Ag (fcc): adjusting pressure to reach a required mean nearest-neighbour distance

At which pressure does the mean nearest-neighbour distance of Ag (fcc) reach 2.8451 Å, within 0.0020 Å? This is answered by calculations with MEAM in LAMMPS 22 Jul 2025. Only the settings 0, 1.5, 3 and 4.5 GPa can be computed.

A first calculation at 3 GPa gives 2.8554 Å.

Result so far: too high. Physical basis for the next step: pressure usually brings the atoms closer together. Next setting: 4.5 GPa, giving 2.8444 Å.

This is within the tolerance, so the search ends.